This section seeks the biaxial strain in the (0001) plane that brings the mean nearest-neighbour distance of NaLiNb2O6 (R3) to 1.9772 Å within 0.0006 Å, using a series of CHGNet 0.3.0 calculations in the chgnet package. The set of settings at which calculations were possible is limited to -2, -1, 0, +1 and +2 %.

The starting point is 0 %, for which the calculation returns 1.9751 Å.

Given that the present result is too low, and given that stretching a crystal usually moves its atoms apart, the appropriate next setting is +1 %. It gives 1.9771 Å. This value meets the target of 1.9772 Å within the tolerance, so no further runs are required.